Which share of Ag replaced by Au gives MgAgSb (half-Heusler) a Poisson's ratio of 0.3638, within 0.0020? Each run is a PET-OMAD-S calculation in UPET. Calculations can be done at 0, 25, 50, 75 and 100 % only.

Run 1 at 0 % yields 0.3860. First run at an extreme setting: the value is too high. All remaining settings lie on one side of it. Next is 25 %, with a result of 0.3813. Not far enough yet. 75 %, further on, yields 0.3636. This is within the tolerance, so the search ends.